Searching crystals of four elements for a chosen volume per atom

Our target is a volume per atom of 28.696 Å³, with a tolerance of 0.900 Å³, somewhere among 8 crystals of four elements. We calculate the candidates one by one with PET-MAD-S 1.6 in UPET.

The following table gives the known mean atomic mass of each candidate.

| candidate | mean atomic mass (u) |
|---|---|
| Ba2Sn3PbO9 (P4/mmm) | 65.47 |
| Al2Ga3In3Sb8 (Cm) | 98.85 |
| Sr2ZrTiO6 (P4/mmm) | 41.03 |
| Ca2Mg4As3N (Cm) | 41.61 |
| InBBiAs (R3m) | 102.38 |
| LaAlGaSb3 (P3m1) | 100.15 |
| Cs2InCuI6 (Fm-3m) | 120.56 |
| NaLiH4N2 (Fdd2) | 7.75 |

The search is guided by a trend seen in earlier results for crystals of four elements. Those with a higher mean atomic mass mostly also have a larger volume per atom.

Our first calculation, for Sr2ZrTiO6, gives a volume per atom of 13.130 Å³.

The result is below the target. We move to a crystal with a higher mean atomic mass, Al2Ga3In3Sb8 at 98.85 u, and obtain 31.305 Å³.

The target lies below this result, so the search continues with Ba2Sn3PbO9, which has a lower mean atomic mass of 65.47 u. It yields 13.915 Å³.

After three runs, the workflow stops without finding a suitable crystal. The earlier results and the search rule point to a mean atomic mass between 65.47 u and 98.85 u. No candidate left to try lies in that interval, and the nearest value we obtained was 31.305 Å³, for Al2Ga3In3Sb8.